For VF2 (rutile), the biaxial strain in the (001) plane giving a mean nearest-neighbour distance of 2.068 Å, with a tolerance of 0.001 Å, was searched for. The calculations were carried out at the PBEsol level using VASP. For this search, computations are limited to the settings -0.5, 0, +0.5 and +1 %.

A first calculation was made at 0 %, yielding 2.055 Å. So far the result is too low. It is known that stretching a crystal usually moves its atoms apart. Accordingly, +1 % is chosen as the next setting, and 2.068 Å is obtained. The target is reached at +1 %, with 2.068 Å. The search was thus completed after two runs.